We look for the pressure that brings the maximum atomic spin moment of FeNiPdPt (Pmmm) to 3.138 μB, within 0.005 μB, calculating each setting with PBE in VASP. The settings available for the runs are 0, 4, 8 and 16 GPa, and no others.

We start at 0 GPa and get 3.185 μB. The value from the first run, made at the extreme setting, is too high. With only one direction left, we take 8 GPa next. The result is 3.135 μB. The value lies within the tolerance of the target, so no further runs are needed.